### Tuning the lattice parameter a of PdPt2IrSi4 (Pm) by share of Si replaced by Ge

Target: a lattice parameter a of 5.490 Å within 0.002 Å for PdPt2IrSi4 (Pm). Variable: share of Si replaced by Ge. Calculations: PBEsol, VASP. Only the settings 0, 6.25, 12.5 and 25 % are available for calculation.

Run 1 (6.25 %): 5.514 Å. The value is too high. One run does not give the direction, so a second run follows at 12.5 %: 5.520 Å. Wrong direction. Next run on the other side, at 0 %: 5.489 Å. That meets the target of 5.490 Å within the tolerance, so no further run is needed.

The following table gives every run above, in chronological order.

```
share replaced (%)  a (Å)
6.25                5.514
12.5                5.520
0                   5.489
```